Which of 12 crystals of space group P3m1 that contain sulfur has a band gap of 1.8 eV, within 0.1 eV, is determined with MS2 in GPAW, the band gap being calculated for one candidate at a time. The geometries were taken from an earlier relaxation with PBEsol. The table below gives the mean atomic mass, which is known beforehand for each candidate.

| candidate | mean atomic mass (u) |
|---|---|
| MgZn2CdS4 | 49.46 |
| Ge3TeSeS | 76.09 |
| ZnBeS2 | 34.63 |
| Zn5CdS6 | 52.64 |
| Cd2Hg6Se3S5 | 114.10 |
| Zn5PbS6 | 60.54 |
| MgZn5S6 | 45.30 |
| MgZn2CdSe2S2 | 61.19 |
| Hg3Te2S | 148.17 |
| Pb3TeSeS | 143.37 |
| Zn2SeS | 60.45 |
| Zn4SeS3 | 54.58 |

For crystals of space group P3m1 that contain sulfur, a higher mean atomic mass has mostly been found together with a smaller band gap. The next candidate is chosen on this basis. Cd2Hg6Se3S5 is calculated first and yields 0.0 eV. As the value is too low, Zn5CdS6 is calculated next, its mean atomic mass being lower at 52.64 u. The result is 2.0 eV. The last two results, joined by a straight line, suggest a mean atomic mass of about 58.79 u. Among those left, Zn2SeS (60.45 u) is closest, and it gives 1.9 eV. The crystal sought is thus found after three runs.